This work finds, by PBE calculations with FLEUR MaX-R8.1, the biaxial strain in the (0001) plane for which the minimum direct gap of MgZnO2 (R-3m) equals 2.69 eV to within 0.01 eV. Within this study, simulations are restricted to -1.5, -0.75, 0, +0.75 and +1.5 %.

The first run, at -1.5 %, gives 2.83 eV.

Here the first setting, taken from one end of the range, gave too high a result. Consequently, the search moves to -0.75 %, which gives 2.79 eV.

Further along, at +0.75 %, the result is 2.69 eV.

This value is within the tolerance, and the search stops here after three runs.

The complete sequence of calculations is summarized in the following table, in order of execution.

```
strain (%)	minimum direct gap (eV)
-1.5	2.83
-0.75	2.79
0.75	2.69
```